At which biaxial strain in the (001) plane does the density of Cd2SeS (I2_12_12_1) reach 4.935 g/cm³, within 0.006 g/cm³? Calculations with PET-OMat-S in UPET 0.3.1 answer this. Runs are possible only at -2, -1, 0, +1 and +2 %.

The search begins at 0 %, with a result of 4.987 g/cm³. The value so far is too high. Since stretching a crystal usually lowers its density, the next run moves to +1 %, which gives 4.958 g/cm³. A straight line through the last two runs reaches the target at about +1.8 %. The nearest available setting, +2 %, gives 4.931 g/cm³. The target of 4.935 g/cm³ is met within the tolerance, and the search is complete after three runs.